Target: a density of 4.831 g/cm³, within 0.040 g/cm³, for CsO2 (I4/mmm). Setting varied: pressure. Method: PBEsol in GPAW. No setting other than 0, 2, 4 and 6 GPa can be run.

The search starts at 0 GPa, which gives 4.102 g/cm³. So far the result is too low. Because pressure raises the density, the search moves to 2 GPa. The result there is 4.410 g/cm³. By a linear estimate the target lies at about 4.7 GPa. The run at 4 GPa, the nearest setting, gives 4.650 g/cm³. A straight line through the last two runs reaches the target at about 5.5 GPa. The nearest available setting, 6 GPa, gives 4.851 g/cm³. The result lies close enough to 4.831 g/cm³, within the tolerance, and the search is complete.